One of 8 crystals that contain caesium is to be found whose minimum direct gap is 1.9 eV, to within 0.1 eV. PBE calculations in VASP 6.6.1 treat one candidate at a time. The crystal structures were relaxed beforehand with r2SCAN. Known beforehand is the mean atomic mass of every candidate:

| candidate | structure | mean atomic mass (u) |
|---|---|---|
| Cs2InAgF6 | Fm-3m | 60 |
| Cs2PtI6 | Fm-3m | 136 |
| CsNaPdI2Br4 | I-4m2 | 93 |
| Cs2SnI5Br | I4mm | 122 |
| Cs2InAgBr6 | Fm-3m | 97 |
| CsAgMoS4 | F-43m | 66 |
| Cs2PdF6 | Fm-3m | 54 |
| Cs2InAgCl6 | Fm-3m | 70 |

Since earlier results for crystals that contain caesium mostly pair a higher mean atomic mass with a smaller minimum direct gap, the search is guided by the mean atomic mass.

The first candidate is Cs2PdF6. Its minimum direct gap comes out as 2.4 eV. The value exceeds the target, so the choice moves to a higher mean atomic mass. Cs2InAgCl6 (70 u) gives 1.0 eV. By a straight line through the last two points, the target lies near a mean atomic mass of 60 u. Cs2InAgF6, with 60 u, comes closest and gives 2.1 eV. Linear estimate from the last two results: mean atomic mass about 62 u. The nearest remaining candidate, CsAgMoS4 at 66 u, gives 1.9 eV. The search is over: this is the crystal sought. Total: four runs.